**Matching a wanted volume per atom with one of the crystals of space group P-3m1**

We look for a volume per atom of 10.1 Å³, within 1.0 Å³, among 14 crystals of space group P-3m1, calculating one candidate at a time with PBE in VASP 6.6.1. The mean atomic mass of every candidate is already known:

| candidate | mean atomic mass (u) |
|---|---|
| Cs2LiFeF6 | 44 |
| Co3Cu2 | 61 |
| BaMg2Bi2 | 121 |
| Cs2HfF6 | 62 |
| Zn2PbSe2S | 88 |
| Ge2SnS3 | 60 |
| Al2GaN3 | 28 |
| Lu3C2I | 113 |
| Rb2PtGe2 | 102 |
| CoNi2O3 | 37 |
| Mn7Zn6Pt15 | 132 |
| MnTl2CoBr6 | 100 |
| Cu2GeSnO4 | 48 |
| MnFeTe2 | 91 |

For crystals of space group P-3m1, earlier results suggest that the volume per atom is mostly larger when the mean atomic mass is higher. We let this guide the search. First comes MnFeTe2: 19.9 Å³. Since the value is too high, the next candidate has a lower mean atomic mass: Ge2SnS3 with 60 u, giving 21.6 Å³. The rule of thumb fails for Ge2SnS3: its result moved away from the target. The mean atomic mass is not the whole story, so we go on. To come down, we choose Al2GaN3, whose mean atomic mass is lower, at 28 u. Its result is 8.9 Å³. Fitting a straight line to the last two points suggests a mean atomic mass of about 31 u. The candidate closest to that is CoNi2O3 (37 u): 9.5 Å³. That matches 10.1 Å³ closely enough, and we have found our crystal.